## Strain along [001] under uniaxial stress needed to reach a target mean nearest-neighbour distance in ZrHf5CN5 (Cm)

Using PET-OMat-S in UPET 0.3.1, we determine at which strain along [001] under uniaxial stress the mean nearest-neighbour distance of ZrHf5CN5 (Cm) comes to 2.245 Å, within 0.001 Å. The runs were limited to -2.4, -1.6, -0.8 and 0 %, and any answer has to be chosen from among these settings.

At 0 %, the starting point, the result is 2.254 Å. Because stretching a crystal usually moves its atoms apart, a result that is too high tells us which side to search on. The next run uses -0.8 % and gives 2.250 Å.

From the last two runs, a linear estimate places the target at roughly -1.80 %. The next run is at -1.6 %, the closest available setting, and yields 2.245 Å. That result is close enough to the target of 2.245 Å, and no further runs are needed.